**Finding the biaxial strain in the (10-10) plane that gives TaWC2 (R-3m) the wanted Fermi velocity**

The question is at which biaxial strain in the (10-10) plane the Fermi velocity of TaWC2 (R-3m) reaches 7.41 ×10⁵ m/s, within 0.01 ×10⁵ m/s. We answer it with PBEsol calculations in CP2K. Runs exist for -4.5, -3, -1.5 and 0 %. Those are the only settings we can pick from.

The first run, at -1.5 %, gives 7.66 ×10⁵ m/s. We're above the target, and from one run we can't see which way to go. The next run, at 0 %, gives 7.69 ×10⁵ m/s.

That moved us the wrong way, so we try -3 %, on the other side, and get 7.58 ×10⁵ m/s. That went the right way without reaching the target. Going further, to -4.5 %, gives 7.41 ×10⁵ m/s. That meets the target: at -4.5 % we get 7.41 ×10⁵ m/s, after four runs in total.